This entry searches 14 sheets that contain cadmium for one with an energy above the bulk of 0.530 J/m², within 0.010 J/m². Candidates are calculated one by one with PBE+D3(BJ) in GPAW.

The table below gives the layer spacing of every candidate. These values come from earlier calculations.

```
candidate       form  layer spacing (Å)
CdSn5O6     2 layers             4.7150
CdPbI4      2 layers             6.9095
CdGeI4      2 layers             6.8813
CdHgCl4     2 layers             5.8927
HfCdCl6     2 layers             5.9327
CdSnS3      2 layers             8.5592
CdPbTe2     3 layers             8.3699
MgCdBr2Cl2  2 layers             6.1604
Cd2AsBr     3 layers             7.1358
CdSiS3      2 layers             9.2016
CdCl2       2 layers             5.9019
CdMoTeO6    2 layers             9.1155
CaCdBr4     2 layers             6.3410
CaCdCl4     2 layers             5.8370
```

In earlier data on sheets that contain cadmium, candidates whose layer spacing is larger mostly also have an energy above the bulk that is higher. The next pick relies on this.

Run 1 is CdHgCl4. Its energy above the bulk comes out as 0.198 J/m². This is too low. The next candidate is CdMoTeO6, whose layer spacing is larger, at 9.1155 Å. It gives 0.526 J/m². This is the one that was looked for, with the target of 0.530 J/m² met.